To identify, among 11 crystals that contain ruthenium, a crystal with a degree of spin polarisation near the Fermi level of 46.58 % to within 3.00 %, PBE calculations in the unnamed code are carried out for one candidate after another.

The table below lists the mean nearest-neighbour distance of each candidate, taken from calculations carried out previously.

```
candidate	structure	mean nearest-neighbour distance (Å)
Sc2AlRuO6	I4/m	1.9350
BaLaRu2O6	Fm-3m	2.1709
RuBiO3	R3m	2.0654
TiRuPb2O6	P4/mmm	2.1347
Ba2TiRuO6	P4/mmm	2.1645
NiPt2Ru	P4/mmm	2.6454
RuPbO3	cubic perovskite	2.1601
HfRuSn2O6	C2/m	2.1004
Ca2TiRuO6	P4/mmm	2.0873
Fe2RuSbO6	R3	1.9966
Sc2Fe3Ru3C2	P-4m2	2.1255
```

Which candidate to try is decided with reference to crystals that contain ruthenium, for which earlier work shows that a larger mean nearest-neighbour distance is mostly accompanied by a lower degree of spin polarisation near the Fermi level. For Fe2RuSbO6, the first crystal calculated, the degree of spin polarisation near the Fermi level is 58.28 %. This is too high, so a crystal with a larger mean nearest-neighbour distance is taken next: RuBiO3, whose mean nearest-neighbour distance is 2.0654 Å. It gives 48.10 %. This crystal therefore meets the requirement, and the search is complete.